Our question is which of 12 crystals of space group P2_1/c that contain germanium has a volume per atom equal to 19.90 Å³, within a tolerance of 0.30 Å³. We answer it by calculating one candidate at a time, with PBE+U in VASP 6.6.1. The following table lists the known mean atomic mass of each crystal.

```
candidate,mean atomic mass (u)
Cr2FeGe2O8,33.31
Gd2Re3Si2Ge2,119.40
EuNiGe,94.43
V3Ge2O8,32.78
Mg3CoGe2O8,28.94
V2FeGe2O8,33.15
Mg3MnGe2O8,28.65
Mn3Ge2O8,33.70
FeNi3Ge2O8,36.08
Gd2Ni3SiGe,84.47
Zn3FeGe2O8,37.52
EuPt2Ge2,137.48
```

Earlier results for crystals of space group P2_1/c that contain germanium show that those with a higher mean atomic mass mostly have a larger volume per atom. We use this trend to guide our choice. We begin with Mg3CoGe2O8. Its volume per atom comes out as 11.30 Å³. We are below the target, so we look for a higher mean atomic mass. The choice falls on Gd2Re3Si2Ge2, with 119.40 u, which gives 17.17 Å³. The result falls short of the target. Following the rule of thumb, we move to a higher mean atomic mass and calculate EuPt2Ge2, whose mean atomic mass is 137.48 u. The result is 20.00 Å³. With this result we have found the crystal we were looking for, and no further candidates need to be examined.